Target: a volume per atom of 12.54 Å³ for SrLaCuO4 (I4mm), within 0.04 Å³, set by biaxial strain in the (001) plane. Runs use PBEsol in VASP 6.6.1. Calculations are available only at -3, -1.5, 0, +1.5 and +3 %.

The first run, at 0 %, gives 12.90 Å³. Because stretching a crystal usually gives it more volume, a value that is too high calls for a move to -3 %. That setting gives 12.56 Å³. The result is within the tolerance, so the search stops here, after two runs.